Candidate crystals that contain oxygen for a prescribed mean nearest-neighbour distance

The question is which of 9 crystals that contain oxygen has a mean nearest-neighbour distance of 2.1726 Å, to within 0.0200 Å. Candidates are calculated one after the other with PBEsol in VASP.

For each candidate the mean atomic mass is known in advance, as listed below.

| candidate | structure | mean atomic mass (u) |
|---|---|---|
| ZrNb2Si3O12 | P1 | 30.74 |
| MgSb2O6 | P-42_1m | 40.42 |
| Pr2TiZnO6 | Fm-3m | 49.11 |
| ZrHfPb3O7 | I4mm | 83.61 |
| MgAgBO3 | P6_3/mmc | 31.83 |
| Zn3SnO4 | Cm | 47.36 |
| NbMnB2O6 | R-3 | 26.55 |
| Mg2HfSnO6 | I4/m | 44.18 |
| Nb2AsNO | P2/m | 58.15 |

For crystals that contain oxygen, those with a higher mean atomic mass have mostly shown a larger mean nearest-neighbour distance in earlier results. The choice of the next candidate follows this pattern.

Zn3SnO4 is calculated first. The result is 1.9924 Å. This result is too low. A crystal with a higher mean atomic mass is taken next. This is Nb2AsNO, with a mean atomic mass of 58.15 u, and it gives 2.1816 Å. With this result the sought crystal is found. The search is complete.